Identifying a crystal of specified ionisation energy among films with (11-20) faces that contain nitrogen

This search examines 9 films with (11-20) faces that contain nitrogen for an ionisation energy of 4.58 eV, with a tolerance of 0.03 eV. Each candidate is calculated individually with PBE+D3(BJ), using CP2K 2026.2. The geometries were taken from an earlier relaxation with PBE.

Values of the band gap from earlier calculations are listed below for all candidates.

| candidate | crystal structure | film | band gap (eV) |
|---|---|---|---|
| AlGaPN(11-20) | R3m | 5.3 Å | 0.65 |
| GaInAsN(11-20) | R3m | 7.4 Å | 0.21 |
| Sr2NF(11-20) | R-3m | 7.6 Å | 0.63 |
| Al3B3AsN5(11-20) | – | 9 Å, As at the surface | 1.46 |
| AlBN2(11-20) | – | 9 Å, N at the surface | 2.45 |
| Al3B3PN5(11-20) | – | 9 Å, P at the surface | 1.71 |
| Ga2AsN(11-20) | P3m1 | 3.6 Å | 2.05 |
| Al3B3SbN5(11-20) | – | 9 Å, Sb at the surface | 1.04 |
| AlInSbN(11-20) | R3m | 3.9 Å | 1.47 |

The choice of candidates is guided by earlier results for films with (11-20) faces that contain nitrogen, in which a larger band gap mostly accompanies a higher ionisation energy.

Starting with Ga2AsN(11-20), one obtains an ionisation energy of 5.27 eV. The value is above the target. A smaller band gap is therefore sought, and AlInSbN(11-20) (1.47 eV) is calculated next, giving 5.20 eV. Since the result is too high, the search moves to a smaller band gap. The candidate Al3B3SbN5(11-20), whose band gap is 1.04 eV, gives 4.60 eV. Accordingly, this is the crystal sought, and the search is concluded.